We look for the biaxial strain in the (0001) plane at which the volume per atom of ZnCdHgTe3 (P3m1) equals 30.55 Å³, allowing a tolerance of 0.07 Å³. The answer comes from calculations with Stillinger-Weber in LAMMPS 22 Jul 2025. For this question, results exist at -3.6, -2.4, -1.2 and 0 % only.

We begin at 0 %, where the calculation gives 31.86 Å³.
The value so far is too high. Since stretching a crystal usually gives it more volume, the next setting to try is -1.2 %, which gives 31.43 Å³.
Drawing a straight line through the last two points gives about -3.7 % for the target. The nearest setting we can use is -3.6 %. It gives 30.54 Å³.
The value is within the tolerance, which completes the search after three runs.